At what strain along [0001] under uniaxial stress does the volume per atom of W2MoSe2S4 (P3m1) come to 18.492 Å³, within a tolerance of 0.030 Å³? Calculations with PET-OMat-S+D3(BJ) in UPET are used to find out. Calculations for this entry are available only at -2, -1, 0, +1 and +2 %.

The opening run is made at +2 % and comes out at 18.651 Å³. The value so far is too high, and since stretching a crystal usually gives it more volume, the next setting to try is +1 %, which gives 18.483 Å³. The result lies within the allowed deviation from the target, so the search ends after two runs. By interpolation, a setting of about +1.05 % would give exactly 18.492 Å³.